## The mean nearest-neighbour distance of SnPbP2 (R3m) and the biaxial strain in the (0001) plane that delivers it

We set out to find which biaxial strain in the (0001) plane gives SnPbP2 (R3m) a mean nearest-neighbour distance of 2.5603 Å, within 0.0020 Å, by calculating with PBE+D3(BJ) in VASP. The choice is limited, as the calculations can be carried out only at 0, +1.5, +3 and +4.5 %.

The first run, at +3 %, gives 2.5833 Å. So far the value is too high. Since stretching a crystal usually moves its atoms apart, the next setting to try is +1.5 %, which gives 2.5722 Å.

A linear estimate from the last two runs points to roughly -0.1 %, so the next run is at 0 %, the nearest available, giving 2.5611 Å. This falls within the tolerance of the target, and the search ends after three runs.